**Matching a target effective electron mass within a set of crystals that contain lithium**

A search is made among 10 crystals that contain lithium for an effective electron mass of 0.198 mₑ, within 0.020 mₑ. One candidate at a time is calculated, with PBEsol in GPAW.

Values of minimum direct gap from earlier calculations are given for each candidate in the table below.

| candidate | structure | minimum direct gap (eV) |
|---|---|---|
| NaLiCl2 | P4/mmm | 5.47 |
| LiMgHBr2 | P2/m | 4.01 |
| KLiGe2 | Imm2 | 0.87 |
| Na3Li3I2Cl4 | P2/m | 2.96 |
| Li6HS2Cl | C2 | 3.80 |
| Li2Ga2TeS3 | C2 | 2.43 |
| Li3ICl2 | I4/mmm | 4.79 |
| NaLiSe2 | P6_3/mmc | 0.48 |
| LiBiPCl | Pmn2_1 | 0.65 |
| KLiCdTe2 | I-4m2 | 1.35 |

Earlier results for crystals that contain lithium show that those with a larger minimum direct gap mostly have a larger effective electron mass. This was used to guide the choice.

NaLiCl2 is calculated first. Its effective electron mass comes out as 0.421 mₑ.

The value lies above the target. A smaller minimum direct gap is therefore sought, and Na3Li3I2Cl4, at 2.96 eV, gives 0.402 mₑ.

The result is too high, so a crystal with a smaller minimum direct gap is taken next: LiBiPCl, with 0.65 eV. It gives 0.135 mₑ.

A straight line through the last two points meets the target at a minimum direct gap of about 1.20 eV. KLiCdTe2 is taken as nearest, at 1.35 eV, and gives 0.153 mₑ.

Since the last value falls short of the target, a candidate with a larger minimum direct gap is chosen. Li2Ga2TeS3 (2.43 eV) gives 0.308 mₑ.

Between 1.35 eV and 2.43 eV is where the minimum direct gap of the wanted crystal is expected to lie, according to the results obtained and the rule followed. No untried candidate is found there, so the search is ended without a match. Of the crystals computed, KLiCdTe2 came closest, at 0.153 mₑ. In total, five runs were made.